Which of 9 crystals of space group Amm2 has an effective hole mass of 0.253 mₑ, within 0.050 mₑ? I calculate the effective hole mass one candidate at a time with PBE in VASP 6.6.1. Earlier calculations give the band gap of each candidate:

| candidate | band gap (eV) |
|---|---|
| RbScHf2O6 | 3.4 |
| AlGa3As3P | 0.7 |
| Sc2Al3InN6 | 0.6 |
| YTaPb2O6 | 2.8 |
| Ca8BiSb3O2 | 0.9 |
| MgZn3TeS3 | 1.1 |
| MgZnCd2O4 | 0.6 |
| Sc4ZrHfO10 | 4.5 |
| Na4SeS | 1.4 |

I rely on a trend from earlier results for crystals of space group Amm2: those whose band gap is larger mostly have an effective hole mass that is larger.

I start with AlGa3As3P, which gives 0.125 mₑ. That is too low, so I turn to a crystal with a larger band gap: Ca8BiSb3O2, at 0.9 eV. It gives 0.238 mₑ. That puts it within the tolerance of the target, so this is the crystal sought, found after two runs.